What biaxial strain in the (001) plane gives TiO2 (P4_2/mnm) the wanted maximum zone-centre phonon frequency without LO shift

I want the biaxial strain in the (001) plane at which TiO2 (P4_2/mnm) has a maximum zone-centre phonon frequency without LO shift of 778.0 cm⁻¹, to within 2.0 cm⁻¹. The runs are PBEsol calculations in the unnamed plane-wave code. I can only run the calculations at -1, -0.5, 0, +0.5 and +1 %.

First run at 0 %: 795.4 cm⁻¹. Too high, and the direction is unknown after one run. Second run at -0.5 %: 804.6 cm⁻¹.

Drawing a straight line through the last two results, I expect the target near +0.95 %. I run the closest setting, +1 %, and get 777.3 cm⁻¹. Close enough to 778.0 cm⁻¹. I stop the search after three runs.